**Finding the pressure that gives Cu3AgO2 (R-3m) its target lattice parameter a**

The question for Cu3AgO2 (R-3m) is at which pressure its lattice parameter a reaches 5.309 Å, within 0.020 Å. We are answering it with vdW-DF-cx calculations in SIESTA 5.4.2. We can carry out the calculations at 0, 4, 8 and 16 GPa, and at no other settings.

First up is the run at 0 GPa, which gives 5.736 Å. Our current value is too high, and pressure usually shortens the lattice parameters. That tells us which side to search, so the next setting was 4 GPa, giving 5.594 Å. The value moved toward the target but fell short, so the next run is further along, at 16 GPa, giving 5.303 Å. That is within the tolerance, so the search ends here after three runs. For exactly 5.309 Å, interpolation between the runs gives a setting of about 15.75 GPa.

Below is the complete list of runs, kept in the order they were made.

```
pressure (GPa),a (Å)
0,5.736
4,5.594
16,5.303
```